Finding a target density of states near the Fermi level among films that contain titanium

Starting from 13 films that contain titanium, candidates were calculated one by one with PBEsol in VASP 6.6.1 to find one with a density of states near the Fermi level of 0.731 states/eV per atom, within 0.030 states/eV per atom. The mean nearest-neighbour distance of each candidate was known from earlier calculations and is listed below.

| candidate | crystal structure | film | mean nearest-neighbour distance (Å) |
|---|---|---|---|
| TiPt(001) | Pmma | 4.8 Å | 2.63 |
| TiTa2Mo3(010) | – | 14 Å, Ti at the surface | 2.70 |
| HfTi2CN2(010) | Imm2 | 4.3 Å | 2.09 |
| Ti2Pd3(001) | Cmcm | 6.8 Å | 2.56 |
| ZrTi2N3(10-10) | P-3m1 | 8.0 Å | 2.02 |
| Ti4Al2CN(10-10) | P-3m1 | 10.4 Å | 2.23 |
| Ti2N(001) | I4_1/amd | 8.8 Å | 2.04 |
| Ti5NbN6(100) | C2/m | 12.7 Å | 2.07 |
| TiNi2W(110) | P4/mmm | 5.6 Å | 2.55 |
| Zr3Ti(10-10) | – | 11 Å, Ti at the surface | 3.00 |
| Ti2C(001) | Fd-3m | 6.4 Å | 2.06 |
| HfTiRuN3(010) | Imm2 | 4.1 Å | 2.03 |
| HfTiSi2(100) | – | 7 Å, Hf at the surface | 2.66 |

Candidates were chosen using a trend seen in earlier results for films that contain titanium, where a larger mean nearest-neighbour distance mostly came with a higher density of states near the Fermi level.

The first candidate was Ti2N(001), with a density of states near the Fermi level of 0.566 states/eV per atom. To raise the value, a larger mean nearest-neighbour distance was needed. Ti4Al2CN(10-10), with a mean nearest-neighbour distance of 2.23 Å, came next and gave 0.714 states/eV per atom. The search ended here, since this crystal was the one being looked for.